Screening crystals of three elements for a chosen formation energy

We search 15 crystals of three elements for a formation energy of -1.1104 eV/atom, within 0.1000 eV/atom, calculating one candidate after another with r2SCAN+D3(BJ)-ATM in the unnamed code. Earlier calculations give the mean nearest-neighbour distance of each candidate. The table below lists them.

| candidate | mean nearest-neighbour distance (Å) |
|---|---|
| ScInN2 (P4/mmm) | 2.280 |
| GaInTe3 (R32) | 2.840 |
| ZrHfO4 (Pmmn) | 2.066 |
| HfSiO4 (F-43m) | 1.669 |
| WSeS (Pm) | 2.447 |
| GaIn4P5 (R3m) | 2.486 |
| In2SeS (P3m1) | 2.584 |
| Bi4Se3O3 (C2) | 2.333 |
| GaInSb2 (Pmn2_1) | 2.684 |
| ZrTiC2 (P4/mmm) | 2.258 |
| NbMoSe4 (Pmma) | 2.548 |
| TiIrO4 (Cmmm) | 1.969 |
| CaTiO3 (P4mm) | 1.979 |
| LiTaS3 (R3c) | 2.362 |
| Zr2S3O (Pmc2_1) | 2.411 |

We can use what is known for crystals of three elements. In earlier results, those with a larger mean nearest-neighbour distance mostly had a higher formation energy, so that is how we pick.

First up is GaIn4P5, which gives -0.3719 eV/atom. Too high. We move to a smaller mean nearest-neighbour distance and take ScInN2, with 2.280 Å, which gives -1.0591 eV/atom. ScInN2 gives -1.0591 eV/atom, close enough to -1.1104 eV/atom, and we stop after two runs.